In this exercise, the mean nearest-neighbour distance of 10 crystals that contain mercury is calculated one at a time with PBEsol in VASP 6.6.1 until one comes within 0.0200 Å of 2.7538 Å.

Known in advance is the mean atomic mass of each candidate, as listed here:

```
candidate             mean atomic mass (u)
Mg5ZnHg4Te6S4 (Pm)                   94.16
HgPtSi2 (P-3m1)                     112.96
Mg2Cd2HgS5 (R3m)                     63.43
MgHg2Te2Se (I-4m2)                  126.61
Hg4Te3Se (P3m1)                     158.02
MgZnHgSe3 (Cm)                       87.86
Hg3SnTe2Se2 (Pmmm)                  141.70
Hg4Te2SeS (P4/mmm)                  146.07
HgGeSe2 (Pmn2_1)                    107.79
Ba2Hg3As2O2 (I4/mmm)                117.59
```

Among crystals that contain mercury, earlier results show that a higher mean atomic mass mostly goes with a larger mean nearest-neighbour distance. We use this to choose the next candidate. The search begins with Mg5ZnHg4Te6S4, whose mean nearest-neighbour distance is 2.6224 Å. That is too low, so the next candidate should have a higher mean atomic mass: Ba2Hg3As2O2, with 117.59 u. It gives 2.6235 Å. The result is too low, so the search moves to a higher mean atomic mass. For Hg3SnTe2Se2, with 141.70 u, the value is 2.9293 Å. A straight line through the last two results puts the target at a mean atomic mass of about 127.86 u. Among the candidates left, MgHg2Te2Se comes nearest (126.61 u), and it gives 2.7343 Å. The search among the candidates therefore ends with this crystal, whose result lies within the tolerance.